**Finding a wanted bulk modulus among crystals of three elements**

The aim is to find, among 13 crystals of three elements, a crystal whose bulk modulus is 124.96 GPa within 7.00 GPa. We use PBE in VASP 6.6.1 and calculate one candidate at a time. The mean nearest-neighbour distance of each candidate is known from previous calculations and is given in the table.

```
candidate	mean nearest-neighbour distance (Å)
ScAl5N6 (R3)	1.9168
KYF4 (R-3m)	2.3182
ZnCd2Te3 (Cm)	2.7556
TaNiO4 (Cmmm)	1.9649
Sc3GaN4 (R-3m)	2.2220
Ga3InAs4 (P3m1)	2.5151
AlCuPt (half-Heusler)	2.5411
InCuTe2 (P-4m2)	2.6742
Ta2Nb3N5 (P-6m2)	2.2338
Hf3TiO8 (P-43m)	2.0044
TaAlN (P4/nmm)	2.3207
TlBiTe2 (R-3m)	3.2509
Si4GeC3 (P-43m)	2.0044
```

In earlier results for crystals of three elements, a larger mean nearest-neighbour distance usually came with a lower bulk modulus. The search makes use of this.

The first candidate is Sc3GaN4, and its bulk modulus comes out as 199.26 GPa. This is too high, so we go to a crystal with a larger mean nearest-neighbour distance: AlCuPt, whose mean nearest-neighbour distance is 2.5411 Å. It gives 127.65 GPa. This crystal is the one we were looking for.